### Search among crystals of two elements for a specified electronic permittivity

A crystal with an electronic permittivity of 4.05, within a tolerance of 0.20, is sought among 10 crystals of two elements. Calculations are performed one crystal at a time, with PBEsol in Quantum ESPRESSO. Earlier calculations provide the minimum direct gap for every candidate, as shown below.

<table>
<tr><th>candidate</th><th>structure</th><th>minimum direct gap (eV)</th></tr>
<tr><td>NaCl</td><td>rock salt</td><td>4.99</td></tr>
<tr><td>LiF</td><td>wurtzite</td><td>7.59</td></tr>
<tr><td>BeSe</td><td>wurtzite</td><td>4.00</td></tr>
<tr><td>TiO2</td><td>Pbcn</td><td>2.71</td></tr>
<tr><td>MgS</td><td>P6_3mc</td><td>3.32</td></tr>
<tr><td>BaTe</td><td>rock salt</td><td>1.79</td></tr>
<tr><td>KN3</td><td>R-3m</td><td>4.55</td></tr>
<tr><td>MgTe</td><td>rock salt</td><td>2.23</td></tr>
<tr><td>Ta2O5</td><td>Pbam</td><td>3.00</td></tr>
<tr><td>HfO2</td><td>Pbcn</td><td>4.72</td></tr>
</table>

In earlier results for crystals of two elements, the minimum direct gap and the electronic permittivity mostly move in opposite directions: a larger minimum direct gap goes with a lower electronic permittivity. This trend is used in selecting the next candidate.

A first calculation for TiO2 gave an electronic permittivity of 7.44. To bring the value down, the search moved to a larger minimum direct gap: NaCl, with 4.99 eV, gave 2.57. A linear estimate from the last two points places the target near a minimum direct gap of 4.30 eV. The closest remaining candidate is KN3, at 4.55 eV, which yielded 2.24. The value obtained for KN3 runs counter to the rule of thumb, indicating that the minimum direct gap is not all that matters. The search is therefore continued. Being below the target, the result points to a smaller minimum direct gap. For MgS (minimum direct gap 3.32 eV), the calculation gave 4.15. This crystal reproduces 4.05 within the tolerance and is therefore the one that was looked for.